### Determination of the biaxial strain in the (11-20) plane that gives CrInO3 (R3c) the required strain normal to the plane

The biaxial strain in the (11-20) plane is varied until the strain normal to the plane of CrInO3 (R3c) equals -1.84 % to within 0.20 %. Each run is a calculation with PBE in GPAW. Calculations are available only at the following settings: -2, -1, +1 and +2 %.

Starting at +1 %, the value obtained is -0.85 %.

With the value too high, the relation that a crystal that is stretched in a plane usually gets thinner across it determines the side on which to continue. The run at +2 % returns -1.71 %. This value agrees with the target of -1.84 % within the tolerance, so no further run is required.